**Finding a crystal with a target maximum gap near the Fermi level among rubidium-doped crystals**

Among 11 rubidium-doped crystals, find one with a maximum gap near the Fermi level of 3.356 eV (tolerance 0.100 eV). Calculations: PBEsol in the unnamed code, one candidate per run. Here are the candidates with their change in volume per atom, taken from earlier calculations:

| candidate | crystal structure | defect | change in volume (%) |
|---|---|---|---|
| KNbO3 | P4mm | Rb-doped, cell of 40 atoms | 0.53 |
| KNaMg2F6 | P4/mmm | Rb-doped, cell of 40 atoms | 0.67 |
| K3TaO8 | I-42m | Rb-doped, cell of 24 atoms | 1.68 |
| BaTiO3 | Amm2 | Rb-doped, cell of 40 atoms | 0.20 |
| BaAgSeF | P4/nmm | Rb-doped, cell of 32 atoms | 1.18 |
| K2Na3Br5 | I4/mmm | Rb-doped, cell of 50 atoms | 0.78 |
| BaWO4 | I4_1/a | Rb-doped, cell of 24 atoms | 1.70 |
| Ba2MgAs2 | Cmc2_1 | Rb-doped, cell of 30 atoms | 0.28 |
| BaO | NiAs type | Rb-doped, cell of 36 atoms | 0.29 |
| BaY2O4 | spinel | Rb-doped, cell of 56 atoms | 0.32 |
| Sr3V2O8 | R-3m | Rb-doped, cell of 52 atoms | 1.20 |

The choice uses a trend from earlier results for rubidium-doped crystals: where the change in volume per atom is larger, the maximum gap near the Fermi level is mostly larger too.

Starting with Rb-doped Ba2MgAs2: 0.924 eV.

Fell short. Next, Rb-doped BaAgSeF, whose change in volume per atom is larger at 1.18 %, gives 1.306 eV.

As the value fell short of the target, Rb-doped BaWO4, whose change in volume per atom is larger at 1.70 %, was calculated next and gave 4.641 eV.

Joining the last two results by a straight line, the target falls at a change in volume per atom of about 1.50 %. Next is Rb-doped K3TaO8, at 1.68 %: 3.271 eV.

So this one matches 3.356 eV, and the search ends here.